Our goal was a mean nearest-neighbour distance of 2.9135 Å, within 0.0005 Å, for Sb2Te3 (Pnma). The question was which strain along [001] under uniaxial stress gave this, and we found out by calculation with PBE+D3(BJ) in VASP. We could only run calculations at -2.4, -1.2, 0, +1.2 and +2.4 %, so we limited the search to these settings.

We began with a run at 0 %, which gave 2.9112 Å.

That was too low. To learn which way the value changed, we ran a second calculation at −1.2 %, which gave 2.9134 Å. This was within the tolerance, so the search stopped here.